This search looks among 14 point defects in crystals that contain nitrogen for a defect formation energy of 3.20 eV within 0.20 eV. Each candidate is calculated in turn with PET-OMat-S in UPET 0.3.1. Earlier calculations already provide outward shift of the neighbours for all candidates, summarised in this table.

| candidate | crystal structure | defect | mean outward shift of neighbours (Å) |
|---|---|---|---|
| TaMoN2 | P6_3/mmc | N vacancy, cell of 31 atoms | 0.01 |
| Sc3In2N5 | R-3m | Sc vacancy (site 1 of 2), cell of 29 atoms | 0.16 |
| GaInN2 | P3m1 | N vacancy (next to 1 Ga and 3 In), cell of 35 atoms | -0.07 |
| Hf3N2 | R-3m | N vacancy, cell of 34 atoms | 0.04 |
| Ti2CN | R-3m | Ti vacancy (next to 3 C and 3 N), cell of 31 atoms | 0.07 |
| Hf2TiCN2 | P3m1 | N vacancy (site 1 of 4), cell of 35 atoms | 0.10 |
| Ge3N4 | P6_3/m | Ge-on-N antisite (site 2 of 2), cell of 28 atoms | 0.35 |
| BN | Cmc2_1 | B vacancy, −3% biaxial strain in the (10-10) plane, cell of 31 atoms | 0.10 |
| Y3Sc5N8 | Pmm2 | Sc-on-Y antisite (site 1 of 2), cell of 32 atoms | -0.06 |
| TiMoCN | P3m1 | Mo vacancy (next to 3 C and 3 N), cell of 31 atoms | 0.14 |
| Al2GaInN4 | Pm | N vacancy (next to 3 Al and 1 Ga), cell of 31 atoms | 0.04 |
| ZrTiN2 | P-6m2 | Zr vacancy, cell of 35 atoms | 0.09 |
| Sc2AlN3 | Immm | Al-on-Sc antisite, cell of 30 atoms | -0.08 |
| Ga3AlN4 | P3m1 | Ga-on-Al antisite, cell of 32 atoms | 0.05 |

Among point defects in crystals that contain nitrogen, a larger outward shift of the neighbours has mostly gone with a higher defect formation energy in earlier results, and the choice here follows this. For the first candidate, the Mo vacancy in TiMoCN, the defect formation energy comes out at 4.59 eV. Since the result is above the target, the Ti vacancy in Ti2CN is chosen next for its smaller outward shift of the neighbours of 0.07 Å. Its result is 5.73 eV. Against the rule of thumb, the Ti vacancy in Ti2CN lands further from the target, which shows that outward shift of the neighbours alone does not decide. The search continues. Since the result is too high, the Sc-on-Y antisite in Y3Sc5N8 is chosen next for its smaller outward shift of the neighbours of -0.06 Å, and it gives -0.46 eV. From the last two results, a straight line points to an outward shift of the neighbours of about 0.02 Å. Closest to that is the N vacancy in TaMoN2, with 0.01 Å, which gives 3.07 eV. Here the result is within the tolerance around the target 3.20 eV, so this is the crystal sought.